Finding the share of In replaced by Al that gives InN (zinc blende) a wanted Debye temperature

Question: at what share of In replaced by Al is the Debye temperature of InN (zinc blende) equal to 910 K, within 30 K? Method: SevenNet-l3i5 calculations with SevenNet 0.13.0. Only the settings 0, 25, 50, 75 and 100 % are available for runs.

At 0 %, the first result is 349 K. The first result, taken at an end of the range, was too low. That leaves settings on one side only, so we go on with 25 %, which yields 427 K. The result moved toward the target but did not reach it. Going further, to 50 %, gives 530 K. That step went the right way but not far enough, so we go on to 75 %. It gives 669 K. Right direction, but not far enough. The next run, at 100 %, gives 893 K. The result is within the tolerance, so no more runs are needed. The search took five runs.

The following table summarises each run in the order of calculation.

| share replaced (%) | elastic Debye temperature (K) |
|---|---|
| 0 | 349 |
| 25 | 427 |
| 50 | 530 |
| 75 | 669 |
| 100 | 893 |